The task is to find the share of S replaced by Br at which the maximum gap near the Fermi level of BeS (zinc blende) reaches 1.94 eV, within 0.05 eV. This is answered by calculations with PBEsol in the unnamed code. Runs are possible at 0, 3.7, 6.25 and 12.5 %, and at no intermediate or other setting.

A first run is made at 6.25 %. It gives 2.50 eV. The result lies above the target, and one run alone does not indicate the direction of change. A second run at 3.7 % gives 2.89 eV. The straight line through the two most recent results meets the target at roughly 9.9 %. At 12.5 %, the nearest setting available, the result is 1.95 eV. This result is acceptable within the tolerance, which ends the search.